Calculations at the r2SCAN level in VASP 6.6.1 are used here to find at which share of N replaced by O the lattice parameter b of ZrTi3N4 (Cmmm) equals 8.6699 Å, within 0.0003 Å. Runs are possible only at the following settings: 0, 6.25, 12.5 and 25 %.

Starting at 0 %, the calculation gives 8.6679 Å. Too low at the extreme setting means the remaining settings are all on one side. The next run uses 12.5 % and returns 8.6707 Å. Following a linear estimate from the last two results, the target lies near 8.9 %, so the next run is at 6.25 %. It gives 8.6700 Å. Here the result falls within the tolerance around the target 8.6699 Å, and the search ends.